## Adjusting pressure to reach a chosen lattice parameter c in MgGeO3 (P4mm)

Question: at which pressure does the lattice parameter c of MgGeO3 (P4mm) reach 4.6504 Å, within 0.0020 Å? Calculations with PBE+D3(BJ) in VASP 6.6.1 are used to find out. Runs can be done only at 0, 0.5, 1 and 1.5 GPa.

First run at 0 GPa: 4.6716 Å. Pressure usually shortens the lattice parameters. With the value too high, that points to 0.5 GPa as the next setting. Result: 4.6601 Å. Drawing a straight line through the two latest results points to roughly 0.92 GPa. At 1 GPa, the nearest setting, the value is 4.6491 Å. This meets the target of 4.6504 Å. Search ends.